**Finding the biaxial strain in the (001) plane that gives KF (rock salt) a chosen band gap**

The band gap of KF (rock salt) is to be brought to 10.08 eV, within 0.01 eV, by choosing the biaxial strain in the (001) plane. G0W0@LDA calculations in ABINIT are used. Structure relaxation was done earlier, with PBEsol. Calculations are available only at -1, 0, +1 and +2 %.

The search starts at 0 %. This gives 10.18 eV. The value is too high. With only one run, the direction is unclear. A run at +1 % gives 10.08 eV. The result lies within the tolerance. No further runs were needed.